# The strain along [100] under uniaxial stress required for a target mean nearest-neighbour distance of MgSiO3 (Cmcm)

For MgSiO3 (Cmcm), the strain along [100] under uniaxial stress is sought at which the mean nearest-neighbour distance comes to 1.8431 Å within 0.0006 Å. The runs use HSE06 in VASP. Calculations are available only at the following settings: -1.2, 0, +1.2 and +2.4 %.

A first run is made at 0 %. It gives 1.8396 Å.

It is known that stretching a crystal usually moves its atoms apart. As the value is too low, the search moves to +2.4 % and obtains 1.8471 Å.

The last two runs, joined by a straight line, meet the target at about +1.1 %. The run at +1.2 %, the nearest available, gives 1.8433 Å.

With this value inside the tolerance, the search is complete after three runs.